Among 12 films that contain arsenic, a crystal with an ionisation energy of 5.30 eV (tolerance 0.03 eV) was sought. Each candidate was calculated in turn with PBEsol in VASP.

From earlier calculations, the band gap was available for every candidate:

```
candidate          crystal structure                    film  band gap (eV)
GaAs(110)                zinc blende                  10.1 Å            0.7
AlIn2Sb2As(010)                 Imm2                   6.6 Å            0.2
AlInAs2(11-20)                   R3m                   4.2 Å            1.7
Ga3In3As5N(100)                    –  12 Å, N at the surface            0.6
Ga2In2As3P(010)                   Cm                   8.2 Å            1.1
InBAsP(100)                   Pmn2_1                   5.5 Å            0.4
AlGaSbAs(11-20)                  R3m                  12.6 Å            0.6
Al3In2AsP4(11-20)                R3m                   4.0 Å            2.0
Al2InSbAs2(100)                 Imm2                   4.2 Å            1.4
ZnSiSbAs(11-20)                    –  8 Å, As at the surface            0.3
Al5As3P2(010)                     Cm                   5.9 Å            0.3
GaAlAs2(010)                      Cm                  10.0 Å            1.3
```

The candidates were ordered using a trend found in earlier results for films that contain arsenic: those with a larger band gap mostly had a higher ionisation energy. The initial candidate, Al3In2AsP4(11-20), yielded an ionisation energy of 5.72 eV. To bring the value down, a smaller band gap was needed. Ga2In2As3P(010), at 1.1 eV, was calculated and returned 5.05 eV. By linear estimate, the target corresponded to a band gap of about 1.4 eV. Al2InSbAs2(100) was the closest remaining match at 1.4 eV and gave 5.28 eV. This crystal fulfilled the target, 5.30 eV, and the search ended after three runs.